Density of Ge11Sn5 (P3m1) as a function of pressure

The task is to locate the pressure for which the density of Ge11Sn5 (P3m1) equals 5.737 g/cm³, with a tolerance of 0.010 g/cm³. All runs use PBEsol in GPAW. Because the runs were restricted to 0, 1, 2 and 3 GPa, intermediate settings are not considered here.

The first run, at 2 GPa, gives 5.651 g/cm³.

Given that pressure raises the density, and that the present value is too low, the setting 3 GPa follows. Its result is 5.733 g/cm³.

With this value inside the tolerance, no further runs are needed.